## Searching films with (010) faces for a target ionisation energy

Which of 10 films with (010) faces has an ionisation energy of 5.9 eV, within 0.1 eV? The ionisation energy is calculated with LAK in VASP, one candidate at a time. Structural relaxation was done first, with PBE, and the calculations here were run on the resulting structures. Here are the band gaps of all candidates, taken from earlier calculations.

| candidate | crystal structure | film | band gap (eV) |
|---|---|---|---|
| K2TaAgS4(010) | Fddd | 6.8 Å | 2.82 |
| CaMgF4(010) | Cmmm | 7.1 Å | 6.46 |
| LuSc2N3(010) | Immm | 9.2 Å | 0.64 |
| Al3Ga3Bi2SbAs3(010) | Cm | 12.8 Å | 0.88 |
| HfTiO4(010) | P2_1/m | 7.3 Å | 4.02 |
| Lu2YSc3In3N9(010) | – | 7 Å, Lu at the surface | 1.69 |
| Si2GeN4(010) | P2_1/m | 7.5 Å | 1.33 |
| Al2GaAs2P(010) | Imm2 | 12.0 Å | 1.72 |
| ZrHfO4(010) | P2_1/m | 5.4 Å | 3.43 |
| Ta2O5(010) | Cmmm | 6.6 Å | 2.56 |

Earlier results for films with (010) faces show that those with a larger band gap mostly have a higher ionisation energy. This guides the choice of the next candidate. The search begins with K2TaAgS4(010), whose ionisation energy is 5.2 eV. Since the value lies below the target, we take ZrHfO4(010), whose band gap is larger at 3.43 eV. Its result is 5.9 eV. Since this lies within the tolerance, the search ends with this crystal.